Using CP2K and PBE, we search for the pressure at which InBN2 (R3m) reaches a volume per atom of 10.394 Å³ within 0.030 Å³. Calculations are available only at the following settings: 0, 2, 4 and 8 GPa.

At 0 GPa, the first result is 10.887 Å³. Recall that pressure lowers the volume per atom. The value so far being too high, the next run takes 4 GPa, and the result is 10.620 Å³. Next, a straight line through the two latest points suggests about 7.4 GPa. The nearest available choice, 8 GPa, yields 10.384 Å³. That value lies close enough to the target of 10.394 Å³, and the search stops after three runs.